Strain along [110] under uniaxial stress required for a specified maximum zone-centre phonon frequency without LO shift in VO2 (rutile)

Target: a maximum zone-centre phonon frequency without LO shift of 695.3 cm⁻¹ for VO2 (rutile), tolerance 2.0 cm⁻¹. Variable: strain along [110] under uniaxial stress. Calculations: PBEsol in the unnamed code. The set of permitted settings is -1, 0, +1 and +2 %. Runs outside this set are not possible.

A first calculation at −1 % returns 709.5 cm⁻¹.
The first run used an end setting of the range and the result was too high. Only settings on one side remain. The next run uses 0 %, which gives 696.2 cm⁻¹.
This satisfies the tolerance, so no further runs are needed. Total: two runs.